This search covers 12 crystals of space group P31m and targets an effective hole mass of 0.20 mₑ within 0.03 mₑ. The effective hole mass is calculated for each candidate in turn, with PBE in VASP 6.6.1.

From earlier calculations, the candidates have the following values of minimum direct gap.

| candidate | minimum direct gap (eV) |
|---|---|
| Cs4Cu6Te5 | 2.0 |
| Al6As5P | 1.8 |
| AlGa2In3N6 | 0.5 |
| B6As5N | 1.6 |
| AlB5N6 | 5.2 |
| GaIn5P6 | 0.6 |
| B6Sb5N | 0.6 |
| MgZn5O6 | 1.1 |
| Si6GeC5 | 1.6 |
| HfTi2Si3C6 | 1.2 |
| B6P5N | 1.3 |
| AlGa2In3P6 | 0.8 |

We are guided by a trend from earlier results for crystals of space group P31m: a larger minimum direct gap mostly comes with a larger effective hole mass. Si6GeC5 comes first, and its effective hole mass is 0.53 mₑ. To bring the value down, the search moves to a smaller minimum direct gap and takes GaIn5P6 (0.6 eV), which gives 0.14 mₑ. The last two results point, on a straight line, to a minimum direct gap of about 0.8 eV. The nearest remaining crystal is AlGa2In3P6, with 0.8 eV, giving 0.22 mₑ. The search ends here, since this crystal is the one that matches 0.20 mₑ.